## Finding the share of Mg replaced by Zn at which Mg2SnO4 (Pbam) reaches a target band gap

To answer at which share of Mg replaced by Zn the band gap of Mg2SnO4 (Pbam) reaches 2.85 eV within 0.08 eV, runs with r2SCAN in the unnamed plane-wave code are carried out. Relaxed structures were taken from a prior step with PBE. Within this work, runs are possible at 0, 25, 50, 75 and 100 % and at no other settings.

A first run is made at 100 % and gives 1.71 eV. Because the opening run already used the outermost setting and came out too low, the search could move in one direction only. The next run used 75 %, with the result 1.90 eV. The direction was right but the step too small, so the run continues further at 50 %, which yields 2.19 eV. The last step went the right way but not far enough, so the next run is at 0 %, further on. It gives 3.39 eV. According to a linear estimate from the last two runs, the target lies near 22 %. The closest available setting, 25 %, gives 2.90 eV. Here the tolerance is met, and the search stops after five runs in total.